In this section I look among 10 crystals that contain antimony for one whose maximum zone-centre phonon frequency without LO shift is 334 cm⁻¹, to within 6 cm⁻¹. Each candidate was calculated in turn with MACE-MPA-0+D3(BJ), using MACE. I begin with the mean nearest-neighbour distance of the candidates, known from earlier calculations and given in the table below.

```
candidate	mean nearest-neighbour distance (Å)
BiSb3Te4Se2 (Cm)	2.99
AlTlSb2 (P-4m2)	2.73
Al2InSbAs2 (Imm2)	2.52
Al3Ga3SbAs5 (Cm)	2.46
LiSbSe2 (P4/nmm)	2.67
Sb4Te3S3 (Cm)	2.80
Sb2Se3 (Pnma)	2.69
B2SbP (R3m)	2.03
Zn4Si3GeSb8 (P-4)	2.60
BiSbS3 (R3m)	2.73
```

To choose among the candidates, I rely on a trend seen in earlier results for crystals that contain antimony: where the mean nearest-neighbour distance is larger, the maximum zone-centre phonon frequency without LO shift is mostly lower.

The search starts with BiSb3Te4Se2. Its maximum zone-centre phonon frequency without LO shift is 179 cm⁻¹. This is too low, so I turned to a crystal with a smaller mean nearest-neighbour distance: Zn4Si3GeSb8, whose mean nearest-neighbour distance is 2.60 Å. It gives 333 cm⁻¹. This crystal is the one sought, and two runs were enough to find it.